### Screening crystals of space group Pnma that contain oxygen for a target mean nearest-neighbour distance

I ask which of 11 crystals of space group Pnma that contain oxygen has a mean nearest-neighbour distance of 2.2358 Å, within 0.0200 Å, and calculate the mean nearest-neighbour distance for one candidate at a time with PET-OMat-S in UPET. I list the candidates with their mean atomic mass, which is known in advance.

| candidate | mean atomic mass (u) |
|---|---|
| GdScO3 | 50.04 |
| LiHgPO4 | 43.21 |
| YScO3 | 36.37 |
| LaScO3 | 46.37 |
| YAlO3 | 32.78 |
| Ti2O3 | 28.75 |
| LaGaO3 | 51.33 |
| AlPO4 | 20.33 |
| LaLuO3 | 72.38 |
| InPO4 | 34.96 |
| GaPO4 | 27.45 |

For crystals of space group Pnma that contain oxygen, earlier results show that a larger mean nearest-neighbour distance mostly comes with a higher mean atomic mass. This guides my choice among the candidates.

LaGaO3 comes first and gives 2.0950 Å.

The value falls short of the target. Next comes LaLuO3, with a higher mean atomic mass of 72.38 u, and it gives 2.2403 Å.

This is the crystal I was looking for.